Target: a mean nearest-neighbour distance of 3.200 Å for GeTe (R3m), within 0.020 Å. Calculations with PBEsol in GPAW search over share of Ge replaced by Pb. Runs can be made at 0, 50, 75 and 100 % and at no other settings.

Starting at 0 % gives 2.826 Å. The first run used the extreme setting and gave a value that is too low, so only settings on one side remain. The next is 50 %, which gives 2.890 Å.

Going further in the same direction, to 100 %, gives 3.214 Å. This is within tolerance of the target, 3.200 Å, and the search ends after three runs.